For ScAlBi2O6 (P4/mmm), we want the pressure at which its mean nearest-neighbour distance equals 2.069 Å within 0.001 Å. Runs with PBE in GPAW 26.7.0 settle this. Calculations were possible only at 0, 2, 4 and 6 GPa.

The search begins at 0 GPa, with a result of 2.084 Å. The value so far is too high. Since pressure usually brings the atoms closer together, the next setting should lie on the side that corrects this, so we try 2 GPa, which gives 2.076 Å.

A linear estimate from the last two runs puts the target near 3.8 GPa, so we run at 4 GPa, the closest setting available, and get 2.069 Å. That is close enough to the target of 2.069 Å, and the search stops after three runs.